We have been determining, by calculation with MACE-MPA-0 in MACE, which pressure gives Zn3Ni2Si (Fd-3m) a density of 7.779 g/cm³ to within 0.020 g/cm³. Our runs are restricted to 0, 3, 6 and 9 GPa, which means any answer must come from among these points.

At 0 GPa, the first calculation returned 7.381 g/cm³.
The value obtained so far was too low, and since pressure raises the density, the search moved to 3 GPa, which gave 7.529 g/cm³.
From a linear estimate based on the last two runs we expected the target at about 8.1 GPa, so we ran at 9 GPa, the closest setting available, and obtained 7.792 g/cm³.
This lies within the tolerance, so the search ended here after three runs.

To close this part of the report, the table below sets out each run in the order in which it was made.

| pressure (GPa) | density (g/cm³) |
|---|---|
| 0 | 7.381 |
| 3 | 7.529 |
| 9 | 7.792 |